Tuning the volume per atom of Si5PbN8 (R-3m) by biaxial strain in the (0001) plane

Which biaxial strain in the (0001) plane gives Si5PbN8 (R-3m) a volume per atom of 9.636 Å³? The tolerance is 0.020 Å³. Runs with GFN1-xTB in tblite settle this. Only the settings -1.5, -0.75, 0, +0.75 and +1.5 % are available for runs.

A first calculation at -1.5 % yields 9.534 Å³.

The result up to now is too low. The relevant fact is that stretching a crystal usually gives it more volume. This points toward 0 %. At 0 % the value is 9.752 Å³.

A linear estimate from the last two runs puts the target near -0.80 %. The run is made at -0.75 %, the closest setting. The result is 9.643 Å³.

The result matches the target of 9.636 Å³ within the tolerance. The search stops after three runs.